The task was to find a crystal with a minimum direct gap of 2.639 eV, within 0.200 eV, among 13 crystals with the zinc-blende structure. Calculations used LAK in VASP, one crystal after another. We already had the mean atomic mass of all candidates. Here it is.

| candidate | mean atomic mass (u) |
|---|---|
| BP | 21 |
| ZnTe | 96 |
| TiGe | 60 |
| HfC | 95 |
| CdS | 72 |
| GaAs | 72 |
| ZnS | 49 |
| InP | 73 |
| GaP | 50 |
| AlN | 20 |
| BN | 12 |
| ScN | 29 |
| ZnSe | 72 |

We relied on a trend seen in crystals with the zinc-blende structure. Where the mean atomic mass was higher, the minimum direct gap was mostly smaller. The next candidate was picked on that basis.

The search began with ZnS, which gave 2.982 eV. That was too high. So a crystal with a higher mean atomic mass came next: GaP, with 50 u. It gave 2.586 eV. This crystal met the target of 2.639 eV. The search ended.